The question is at which biaxial strain in its plane the minimum direct gap of Bi3SbTe6 (single layer) reaches 1.175 eV, within 0.005 eV. Calculations with PBE in VASP provide the answer. The crystal structures used in these calculations had previously been relaxed with PBEsol. Calculations are available only at -2.4, -1.2, 0, +1.2 and +2.4 %, so the search is confined to these settings.

A first run at 0 % produces 1.154 eV.

The value is too low, but the direction of the required change is not yet known. A calculation at +2.4 % gives 1.103 eV.

Drawing a straight line through the last two points suggests a setting of about -1.0 %. The calculation at -1.2 %, the nearest possible value, gives 1.177 eV.

This is close enough to the target of 1.175 eV, and the search ended after three runs.